At which number of layers does the band gap of CdH2O2 (P-3m1) reach 2.90 eV, within 0.02 eV? Calculations with r2SCAN+D3(BJ) in GPAW answer this. The available settings are limited to 1, 2, 3 and 4 layers.

The first run, at 2 layers, gives 2.61 eV. The first value falls short of the target. A run at 4 layers is needed to show the direction and yields 2.41 eV. The value moved away from the target. A run at 1 layer, in the opposite direction, gives 2.90 eV. This is within the tolerance. The search ends after three runs.